For Ni3Cu3Sn2 (Pmm2), the task is to tune the strain along [001] under uniaxial stress until the volume per atom is 13.838 Å³ to within 0.007 Å³. The calculations were done with PBE in VASP 6.6.1. Only 0, +1.2, +2.4 and +3.6 % are available as settings for the runs, so intermediate values can't be checked directly.

First run: 0 %, giving 13.697 Å³.

As the value is too low and stretching a crystal usually gives it more volume, the search shifts to +2.4 %. That run gave 13.786 Å³.

A straight line through the last two runs hits the target at about +3.8 %. The nearest setting available is +3.6 %, which gives 13.835 Å³.

This one is inside the tolerance, which ends the search.

The table below gathers every run from the steps above, in chronological order.

```
strain (%)  volume per atom (Å³)
0                         13.697
2.4                       13.786
3.6                       13.835
```